Calculations (PET-OMAD-S, UPET 0.3.1) are used to find at which biaxial strain in the (010) plane the density of NbWSi4 (Amm2) equals 7.47 g/cm³, to within 0.02 g/cm³. The available settings are limited to -1.2, 0, +1.2 and +2.4 %.

Run 1, at 0 %: 7.67 g/cm³. The value so far is too high. Since stretching a crystal usually lowers its density, the next setting was taken on the side this indicates: +2.4 %, which gave 7.46 g/cm³. This falls within the tolerance, so no further settings were tried.